Of 12 crystals that contain bromine, one is sought whose volume per atom comes to 16.646 Å³, within 0.600 Å³. Each candidate is calculated in turn with PBEsol in the unnamed code.

Known values of the mean atomic mass for all candidates:

```
candidate      structure  mean atomic mass (u)
ScBr2Cl               Pm                    60
RbBrO3               R3m                    43
CaTiAsBr            Pmm2                    61
Cs2InAgBr3Cl3       Fmm2                    83
MgPb2Br6           P-31m                   102
Ag5PBr2             R-3m                    91
Li4AgBr2Cl3         Immm                    40
RbAuIBr2             P-1                   114
CaBr2               Pnnm                    67
KBrO3                R3m                    33
Ba5Br8Cl2           P4/n                    93
La2Br5Cl              Pm                    89
```

The search is guided by a trend seen in earlier results for crystals that contain bromine: where the mean atomic mass is higher, the volume per atom is mostly larger as well.

First comes ScBr2Cl. Its volume per atom is 31.121 Å³. The result is too high. A crystal with a lower mean atomic mass follows, KBrO3 at 33 u, and gives 16.772 Å³. This is the crystal that was looked for, and the search stops here.